Which of 9 crystals of two elements has an effective electron mass of 0.313 mₑ, within 0.008 mₑ? To find out, the effective electron mass was calculated for one candidate after another with r2SCAN+D4 in VASP.

The band gap of each candidate is already known from earlier calculations and is listed in the table below.

| candidate | band gap (eV) |
|---|---|
| GaSb (zinc blende) | 0.5 |
| CdAs2 (I4_122) | 0.6 |
| Rb2S (antifluorite) | 2.4 |
| AlSb (zinc blende) | 1.5 |
| GaN (zinc blende) | 2.2 |
| AlP (zinc blende) | 1.9 |
| Bi2Te3 (R-3m) | 0.7 |
| BSb (zinc blende) | 0.9 |
| BiCl (C2/m) | 0.7 |

The choice of candidates was guided by earlier results for crystals of two elements, in which a larger band gap is mostly accompanied by a larger effective electron mass. The calculation for CdAs2, the first candidate, gives 0.219 mₑ. Since the result is too low, I moved to AlSb, whose band gap is larger at 1.5 eV, and this gives 0.312 mₑ. This is within the tolerance, so this crystal is the one that was being looked for.